## Reaching a set effective electron mass in AlB3N4 (Imm2) by varying the pressure

I looked for the pressure at which the effective electron mass of AlB3N4 (Imm2) hits 0.600 mₑ (tolerance 0.008 mₑ), using r2SCAN+D3(BJ) in the unnamed plane-wave code. Runs are only available at 0, 1, 2 and 4 GPa.

A first run at 0 GPa gives 0.713 mₑ. The value from the first run, at the edge of the available settings, is too high. That leaves one direction only, and 2 GPa gives 0.603 mₑ. That meets the target of 0.600 mₑ within the tolerance, so no further runs are needed.